This section determines the biaxial strain in the (111) plane that gives MgAg (CsCl type) a volume per atom of 17.52 Å³, within 0.05 Å³, from vdW-DF-C09 calculations in SIESTA. The available settings are limited to -1.5, -0.75, 0, +0.75 and +1.5 %.

The first run, at 0 %, gives 17.77 Å³. The current value is too high. Since stretching a crystal usually gives it more volume, the next run uses -0.75 % and gives 17.55 Å³. The result meets the target of 17.52 Å³ within the tolerance, so the search stops after two runs.